**Matching a required elastic constant C11 among crystals that contain germanium**

Among 17 crystals that contain germanium, one with an elastic constant C11 of 45.8 GPa, within 10.0 GPa, is sought. Calculations use PBE in VASP, one candidate per run.

For each candidate, the mean nearest-neighbour distance is available from earlier calculations. The values are as follows.

| candidate | structure | mean nearest-neighbour distance (Å) |
|---|---|---|
| ZnGeCl6 | R-3 | 2.368 |
| HfTiSiGeO8 | I-4m2 | 1.758 |
| LaTaGe2O8 | I-4m2 | 1.876 |
| SrGeN2 | P4/nmm | 2.065 |
| GePb | zinc blende | 2.790 |
| ZnGeN2 | R-3m | 2.102 |
| Ru4Si3Ge | R3 | 2.411 |
| TaNbGe | P3m1 | 2.651 |
| GeS | R3m | 2.554 |
| Mg2HfGeO6 | R3 | 1.979 |
| Si7Ge | P-4m2 | 2.376 |
| ZrGe2SnO6 | P4/mmm | 2.207 |
| ZrGeO4 | I-4m2 | 1.952 |
| NiGe | CsCl type | 2.578 |
| SiGe2 | P3m1 | 2.432 |
| TiGe | rock salt | 2.597 |
| MgGeN2 | R3m | 1.892 |

Earlier results for crystals that contain germanium mostly pair a larger mean nearest-neighbour distance with a lower elastic constant C11. The next candidate is chosen on that basis.

The first candidate is Ru4Si3Ge, with an elastic constant C11 of 345.3 GPa. The value is too high. GePb, whose mean nearest-neighbour distance is larger at 2.790 Å, gives 51.3 GPa. The target is met within the tolerance, and this crystal ends the search.